**Tuning the density of Ge5Sn3 (Amm2) by share of Sn replaced by Si**

This search looks for the share of Sn replaced by Si at which Ge5Sn3 (Amm2) has a density of 5.253 g/cm³, within 0.050 g/cm³. Each run uses PET-OMat-S in UPET. Runs are available only at 0, 33.3, 50, 83.3 and 100 %.

The first setting is 100 %. It gives 4.147 g/cm³.

The starting setting was the most extreme one available. Its value fell short of the target. Settings on the far side do not exist, so the search moved the other way. With 50 %, the value is 4.765 g/cm³.

A straight line through the last two results meets the target near 11 %. The run at 0 % gives 5.223 g/cm³.

This is within the tolerance of the target, so the search stops.